Goal: an elastic constant C44 of 53 GPa, within 2 GPa, among 9 crystals of the CsCl type. Candidates are run singly with PET-OMat-S in UPET 0.3.1. The candidates and their mean nearest-neighbour distances, from earlier calculations:

| candidate | mean nearest-neighbour distance (Å) |
|---|---|
| VMn | 2.488 |
| FeCo | 2.461 |
| ScCd | 3.070 |
| HfCu | 2.800 |
| HfCo | 2.735 |
| LuHg | 3.157 |
| LiZn | 2.673 |
| MgSc | 3.115 |
| HfRu | 2.808 |

Among crystals of the CsCl type, a larger mean nearest-neighbour distance has mostly gone with a lower elastic constant C44 in earlier results. The search uses this to choose candidates.

First run: MgSc, giving 49 GPa. The result is below target. Next is ScCd, with a smaller mean nearest-neighbour distance of 3.070 Å, giving 54 GPa. This is close enough to 53 GPa. The crystal sought has been found after two runs.